Which of the 10 films with (10-10) faces has an ionisation energy of 4.5 eV, within 0.1 eV? To answer this, candidates were calculated one after another with PBEsol in GPAW 26.7.0. The band gap of each candidate, as obtained in earlier calculations, appears in the table below.

| candidate | crystal structure | film | band gap (eV) |
|---|---|---|---|
| MgZnSe2(10-10) | P6_3mc | 3.5 Å | 2.5 |
| BN(10-10) | wurtzite | 11.0 Å | 3.8 |
| ZnO(10-10) | wurtzite | 14.0 Å | 0.8 |
| CuH(10-10) | wurtzite | 12.2 Å | 0.4 |
| Pb3SeS2(10-10) | P-3m1 | 14.6 Å | 0.7 |
| AlAs(10-10) | wurtzite | 13.9 Å | 1.4 |
| Ca2PbF6(10-10) | P-3m1 | 10.3 Å | 4.6 |
| Sc2GaInO6(10-10) | P-3m1 | 5.8 Å | 1.4 |
| Si5Se2O8(10-10) | – | 7 Å, Se at the surface | 1.4 |
| KTlCl2(10-10) | P-3m1 | 15.0 Å | 3.6 |

Earlier data for films with (10-10) faces suggest that the band gap and the ionisation energy vary together: where the band gap is larger, the ionisation energy is mostly higher as well. The choice of candidates followed this pattern.

1. Si5Se2O8(10-10) was calculated first, with an ionisation energy of 6.1 eV.
2. Since the value was too high, CuH(10-10) was calculated next, its band gap of 0.4 eV being smaller. The result was 4.4 eV.

This crystal thus satisfies the target of 4.5 eV and concludes the search.